**Locating a crystal with a set band gap among crystals of space group Cmc2_1**

Among 12 crystals of space group Cmc2_1, a band gap of 1.040 eV, within 0.200 eV, is sought. Each candidate is calculated in turn with r2SCAN+D3(BJ) in the unnamed code.

Earlier calculations give the formation energy for each candidate, as follows.

```
candidate  formation energy (eV/atom)
AlGaO3                         −2.613
GaInSeS2                       −0.828
PNF2                           −1.948
AlHO2                          −2.523
B3Sb2P                          0.081
Ag2SnSeS2                      −0.326
Ga2InN3                        −0.504
GaInO3                         −1.920
Al2InN3                        −1.159
AsNF2                          −1.089
Ge2N2O                         −0.686
Ge2As2O                        −0.399
```

Within crystals of space group Cmc2_1, earlier results show formation energy and band gap mostly moving in opposite directions, a higher formation energy with a smaller band gap. This guides the search. AlGaO3 is calculated first and gives 3.933 eV. Too high. Next is a crystal with a higher formation energy: AsNF2, at −1.089 eV/atom. It gives 3.824 eV. The value lies above the target, so B3Sb2P is chosen for its higher formation energy, 0.081 eV/atom. It yields 1.110 eV. This is within the tolerance, and the search stops at this crystal after three runs.